## The Poisson's ratio of PbTe (rock salt) as a function of share of Pb replaced by Sn

For PbTe (rock salt), the task is to locate the share of Pb replaced by Sn that gives a Poisson's ratio of 0.242, with a tolerance of 0.001. The runs are done with PBEsol in Quantum ESPRESSO. Runs exist for 0, 25, 50, 75 and 100 % and for no other settings, so the question has to be answered on this grid.

We start at 75 % and obtain 0.238. We are below the target, and with only one run the way forward is not clear. At 50 % the value is 0.242. With this value inside the tolerance, the search is complete after two runs.